For SiGe (P3m1), the biaxial strain in the (0001) plane required for a density of 3.81 g/cm³ within 0.01 g/cm³ is located by successive PET-MAD-S 1.6 runs in UPET. Calculations are available only at the following settings: 0, +1.5, +3 and +4.5 %.

The first run, at +4.5 %, gives 3.64 g/cm³. The result so far is too low. Given that stretching a crystal usually lowers its density, +1.5 % is chosen next and yields 3.82 g/cm³. This meets the target of 3.81 g/cm³ within tolerance, and the search stops.